The target is a strain normal to the plane of -1.2 % for VWN2 (Imm2), within 0.1 %. The setting to vary is the biaxial strain in the (010) plane. Each run uses PET-OMAD-S in UPET. Runs are possible only at -2, -1, +1 and +2 %.

First run: -2 %. Result: 1.3 %. So far the value is too high. Since a crystal that is stretched in a plane usually gets thinner across it, we move to +1 %. The result is -0.6 %. Draw a straight line through the last two results. It meets the target near +1.9 %. So the next run is at +2 %, which gives -1.2 %. The value lies within the tolerance, so we stop.

All runs described above are listed here in order.

| strain (%) | normal strain (%) |
|---|---|
| -2 | 1.3 |
| 1 | -0.6 |
| 2 | -1.2 |